At which biaxial strain in the (010) plane does the maximum zone-centre phonon frequency without LO shift of Zn2SeS (Pmn2_1) come to 309.00 cm⁻¹, within 0.90 cm⁻¹? The question is addressed by calculations with PBEsol, carried out in the unnamed code. Calculations are available only at -0.8, 0, +0.8 and +1.6 %, so the question can be answered only for these settings.

The search begins at 0 %, where the result is 319.93 cm⁻¹. The value is too high. Since one run alone does not indicate the direction, a second calculation follows at +0.8 %, yielding 314.15 cm⁻¹. The last two runs, joined by a straight line, point to roughly +1.51 %. Since +1.6 % is the nearest setting available, it is calculated next and gives 308.68 cm⁻¹. With this value inside the tolerance, no further runs are needed.